Among 11 crystals of space group Cmc2_1, which one reaches a band gap of 1.16 eV, within 0.10 eV? Candidates are calculated one by one with PBEsol in GPAW 26.7.0. All calculations start from structures already relaxed with PBE.

The mean atomic mass is already known for every candidate, as listed below.

```
candidate  mean atomic mass (u)
Ni3PtSi4                  60.44
Si2N2O                    20.04
TiTaO4                    48.80
ScTaO4                    48.32
InCdAgSb2                115.72
Sc2HfGeO7                 41.18
WP2                       81.93
Sc2ZrGeO7                 33.25
RuMoN2                    56.26
Sc2TiGeO7                 29.31
Zn3SO2                    43.37
```

To pick the next candidate, it helps that earlier results for crystals of space group Cmc2_1 show the band gap mostly falling as the mean atomic mass rises: a higher mean atomic mass tends to mean a smaller band gap.

A first run on Sc2ZrGeO7 yields 1.79 eV. That is too high, so a crystal with a higher mean atomic mass comes next: Zn3SO2, whose mean atomic mass is 43.37 u. It gives 1.13 eV. With that, the search is over, since this crystal meets the target within tolerance.